There are 16 crystals of space group P4_2/mnm to choose from. We want one with a formation energy of -0.5428 eV/atom, give or take 0.1000 eV/atom. Each candidate is calculated in turn with PBEsol in VASP 6.6.1. Past calculations have worked out the volume per atom for each of these crystals. The table below collects them.

| candidate | volume per atom (Å³) |
|---|---|
| LuCo4P2 | 11.9 |
| NbO2 | 11.6 |
| LuPt4P2 | 15.8 |
| TiO2 | 10.4 |
| MgBi2O6 | 12.8 |
| LuNi4P2 | 12.2 |
| MgTa2O6 | 11.4 |
| Li2TiF6 | 10.6 |
| Ga3Ir | 17.4 |
| AlN | 10.9 |
| AlAs | 24.0 |
| ZnS | 20.3 |
| AlSb | 30.9 |
| AlP | 21.4 |
| CdS | 26.1 |
| Li2MoF6 | 11.1 |

A rule of thumb guides the next pick. In earlier results for crystals of space group P4_2/mnm, those with a larger volume per atom mostly have a higher formation energy.

For Li2TiF6, the first candidate, the formation energy is -3.2718 eV/atom. To bring the value up, we need a larger volume per atom. CdS has 26.1 Å³ and gives -0.5834 eV/atom. That is close enough to -0.5428 eV/atom. The search among the crystals ends here.